# Biaxial strain in the (001) plane as a control on the band gap of BiSCl (Pnma)

Using LDA in FLEUR, we look for the biaxial strain in the (001) plane that brings the band gap of BiSCl (Pnma) to 1.68 eV, allowing a tolerance of 0.01 eV. The structures used here had previously been relaxed with PBE+D3(BJ). No settings other than -1.5, 0, +1.5 and +3 % were considered in the runs.

The first run, at 0 %, gives 1.65 eV.

That falls short of the target. To learn which way the value moves, a second run is made at +1.5 %, yielding 1.58 eV.

Since the value moved in the wrong direction, we turn to −1.5 %, on the opposite side, which gives 1.70 eV.

The search ends without a suitable setting. The target, 1.68 eV, falls between the results for −1.5 % and 0 %, two adjacent settings, and neither lies within the tolerance. The nearer result is that of −1.5 %, at 1.70 eV. Interpolating linearly between them suggests the target would be reached near −0.9 %.